Films with (010) faces that contain arsenic screened by electron affinity

The aim was to find which of 12 films with (010) faces that contain arsenic had an electron affinity of 4.137 eV, within 0.030 eV. The electron affinity was calculated with PBE in GPAW, one candidate at a time. Values of the band gap, taken from earlier calculations, were available for all candidates and are listed below.

| candidate | crystal structure | film | band gap (eV) |
|---|---|---|---|
| AlIn2AsP2(010) | Imm2 | 12.4 Å | 1.21 |
| Ga5SbAs4(010) | Cm | 6.2 Å | 0.31 |
| AlGa2SbAs2(010) | Cm | 4.2 Å | 1.48 |
| AlGa2Sb2As(010) | Imm2 | 4.3 Å | 1.08 |
| Ga5InAs6(010) | Cm | 6.2 Å | 0.38 |
| AlGa5As6(010) | Cm | 12.2 Å | 0.99 |
| AlGaIn2As4(010) | Cm | 10.5 Å | 0.88 |
| Al2GaAs3(010) | Imm2 | 12.2 Å | 1.05 |
| AlGa2As3(010) | Imm2 | 12.2 Å | 1.00 |
| Al2GaIn2As5(010) | Cm | 6.3 Å | 0.47 |
| In3Sb2As(010) | Imm2 | 13.8 Å | 0.25 |
| In3AsP2(010) | Imm2 | 6.4 Å | 0.53 |

Among films with (010) faces that contain arsenic, a larger band gap had mostly gone with a smaller electron affinity in earlier results, and the candidates were chosen accordingly. The search started with In3AsP2(010), for which the result was 4.490 eV. The result exceeded the target, and AlGa5As6(010), whose band gap was 0.99 eV, was chosen for its larger band gap. It gave 4.010 eV. A linear estimate through the last two results suggested a band gap near 0.87 eV. The nearest remaining candidate, AlGaIn2As4(010) at 0.88 eV, yielded 4.126 eV. The result matched the target of 4.137 eV within the tolerance, so this crystal was the one sought.